Maximum zone-centre phonon frequency without LO shift of TiSi (Cmmm) as a function of biaxial strain in the (010) plane

This section records a search for the biaxial strain in the (010) plane at which the maximum zone-centre phonon frequency without LO shift of TiSi (Cmmm) equals 369.39 cm⁻¹ to within 2.00 cm⁻¹. All runs used MACE-MPA-0 in MACE 0.3.16. My runs can be set up at -1, -0.5, 0, +0.5 and +1 % and nowhere else.

My first run was at 0 %, and the result is 375.98 cm⁻¹. Since the result is too high and one run cannot show the direction, I ran a second calculation at +1 %. The result is 362.47 cm⁻¹. Taking the last two runs and joining them by a straight line gives about +0.49 % for the target. Running +0.5 %, the closest available, gives 368.53 cm⁻¹. I accepted this value, since it lies within the tolerance, and made no further runs.